I wanted one of 13 crystals that contain oxygen with an elastic constant C11 of 357.3 GPa, within 10.0 GPa. The candidates were calculated one by one with PBE in the unnamed plane-wave code. Earlier calculations give the following formation energy for the candidates:

| candidate | structure | formation energy (eV/atom) |
|---|---|---|
| SiGeO4 | I-4 | −2.1762 |
| GaInCu2O4 | P-6m2 | −1.1601 |
| HfNiO3 | R-3 | −2.2075 |
| KNbO3 | R3m | −2.5254 |
| Sc2InCuO4 | P-6m2 | −2.4016 |
| Ba2TiPbO6 | Fm-3m | −2.3746 |
| ScAlO3 | cubic perovskite | −2.8230 |
| HfZnFe2O6 | R3 | −1.8652 |
| CaTiSO2 | P3m1 | −2.5115 |
| CsSe2O6 | Fd-3m | −0.6526 |
| KBa4P3O | I4/mcm | −1.3143 |
| MgHfAl2O6 | P4/mmm | −2.6098 |
| LaAl3O6 | R3 | −2.9865 |

Looking at earlier results for crystals that contain oxygen, those with a higher formation energy tend to have a lower elastic constant C11. I used that to pick candidates.

1. KNbO3 comes first, at 195.0 GPa.
2. Since the result is below the target, I picked a crystal with a lower formation energy, LaAl3O6 with −2.9865 eV/atom, and got 352.1 GPa.

This crystal fits 357.3 GPa, which means the search is over after two runs.